The question here is which share of Nb replaced by V brings the mean nearest-neighbour distance of NbFeSb (half-Heusler) to 2.515 Å within 0.004 Å, and we address it with PET-OMAD-S in UPET. Because the runs could be performed only at 0, 25, 50, 75 and 100 %, the search for the wanted value is restricted to these settings.

The first run, at 75 %, gives 2.492 Å. That value falls short of the target, but one run alone does not tell which way to move, so we add a run at 50 %, which gives 2.513 Å. The value is therefore acceptable, and the search concludes after two runs in total.